Finding the pressure that gives LiV4BiO12 (P-1) a chosen minimum direct gap

For LiV4BiO12 (P-1), the goal is a minimum direct gap of 1.520 eV, with a tolerance of 0.020 eV. The setting to vary is the pressure, and each run is an r2SCAN calculation in VASP. The available runs cover 0, 2.5, 5, 7.5 and 10 GPa and nothing in between.

A first run at 0 GPa returns 1.803 eV. The search began at one boundary of the settings, where the value proved too high. Moving to the only side left, it tries 2.5 GPa and finds 1.678 eV. Drawing a straight line through the last two points puts the target near 5.7 GPa. The closest setting we can use is 5 GPa, and it yields 1.589 eV. A linear estimate from the last two results points to about 6.9 GPa. We run the nearest available setting, 7.5 GPa, and get 1.523 eV. This result falls inside the tolerance, and the search stops here.